Candidates are calculated one after another until one has a band gap of 1.178 eV, within 0.080 eV. The pool holds 13 crystals of space group I-4m2. The method is PBE in SIESTA. The following table shows the mean nearest-neighbour distance for each candidate. The values come from earlier calculations.

\begin{tabular}{lr}
\hline
candidate & mean nearest-neighbour distance (Å) \\
\hline
ZrHfTi2O8 & 1.8645 \\
Al3Ga2In2P7 & 2.4299 \\
CdHg4Te5 & 2.8479 \\
Zn4CdS5 & 2.3726 \\
ZrPtRuSi2 & 2.4945 \\
TiAlAgRu & 2.6711 \\
AlIn2AsP2 & 2.5215 \\
TiPtRuSi2 & 2.4651 \\
Cd3Te2S & 2.7379 \\
Al3Sb2P & 2.5699 \\
Zr2HfNbN4 & 2.2616 \\
La3Ti2N3O4 & 2.1622 \\
Si4SnC5 & 1.9432 \\
\hline
\end{tabular}

Earlier results for crystals of space group I-4m2 show a trend. Those with a larger mean nearest-neighbour distance mostly have a smaller band gap. This guides the choice of candidate.

The first candidate is TiPtRuSi2. Its band gap comes out as 0.000 eV. The value is too low. The search moves to a smaller mean nearest-neighbour distance. For La3Ti2N3O4, with 2.1622 Å, the result is 1.038 eV. A result that is too low calls for a smaller mean nearest-neighbour distance. The candidate Si4SnC5 has 1.9432 Å. It yields 1.126 eV. This is the crystal sought. The search stops after three runs.